BaZnSO (Cmcm): dependence of the mean nearest-neighbour distance on strain along [100] under uniaxial stress

The aim is to find the strain along [100] under uniaxial stress at which the mean nearest-neighbour distance of BaZnSO (Cmcm) equals 2.272 Å to within 0.001 Å. Calculations were performed with r2SCAN+D3(BJ)-ATM in the unnamed plane-wave code. Within this data set, the setting takes the values -3, -2, -1 and 0 % only.

The first run, at 0 %, gives 2.278 Å.

It is known that stretching a crystal usually moves its atoms apart. As the value so far is too high, the next run used -1 % and yielded 2.275 Å.

From a straight line through the previous two runs, the target is expected at about -2.0 %. The next run was therefore made at -2 % and gives 2.272 Å.

This value lies within the tolerance of the target, and the search stops here.